Finding the biaxial strain in the (001) plane at which TeO2 (P4_32_12) reaches a chosen band gap

To see at which biaxial strain in the (001) plane TeO2 (P4_32_12) attains a band gap of 2.867 eV, within 0.009 eV, we run a sequence of calculations with PBE in VASP. The calculations are limited to a fixed set of settings, namely -1.6, -0.8, 0, +0.8 and +1.6 %, and no values in between are available.

At 0 %, the starting point, the result is 2.796 eV. The value is below the target. With a single point the direction is not yet known, so a second run follows at +1.6 %. It gives 2.686 eV. If we draw a straight line through the last two points, it meets the target near -1.03 %. We take -0.8 %, the closest setting we have, and obtain 2.833 eV. A linear estimate from the last two runs puts the target at roughly -1.36 %. The nearest setting is -1.6 %, which gives 2.861 eV. That lies within the tolerance of the target, so the search ends here.